Goal for Zr2N (rutile): find the share of Zr replaced by Nb that gives a lattice parameter c of 3.255 Å, to within 0.003 Å. Runs are done in VASP at the PBEsol level. We can set up runs at 0, 6.25, 12.5 and 25 % and at no other setting.

Starting at 0 %, the calculation gives 3.276 Å.

Too high on the first run, which already used an extreme setting. The remaining choices all lie on one side. Trying 12.5 %: 3.250 Å.

The runs at 0 % and 12.5 % bracket the target. A run at 6.25 % in between gives 3.264 Å.

Between 6.25 % and 12.5 % the result passes 3.255 Å, yet both miss the tolerance. There is no setting in between. Best available: 12.5 %, giving 3.250 Å. By a straight line between the two, the target would be reached at roughly 10.3 %.